At what strain along [0001] under uniaxial stress does NiPt (WC type) have a density of states near the Fermi level of 1.31 states/eV per atom, within 0.01 states/eV per atom? This is determined by calculation, using r2SCAN in VASP 6.6.1. The settings that can be calculated are 0, +1.2, +2.4 and +3.6 %. Values in between cannot be run.

A first calculation at 0 % yields 1.15 states/eV per atom. The initial run was made at a limit of the range, and its value is below the target. With only one side left to explore, the next run is +2.4 %. The result is 1.25 states/eV per atom. A straight line through the last two runs reaches the target at about +3.8 %. The nearest available setting is +3.6 %, which gives 1.31 states/eV per atom. That is close enough to the target, and the search stops at this point.

The following table summarises every run, in the sequence in which each was made.

| strain (%) | DOS within 0.2 eV of the Fermi level (states/eV per atom) |
|---|---|
| 0 | 1.15 |
| 2.4 | 1.25 |
| 3.6 | 1.31 |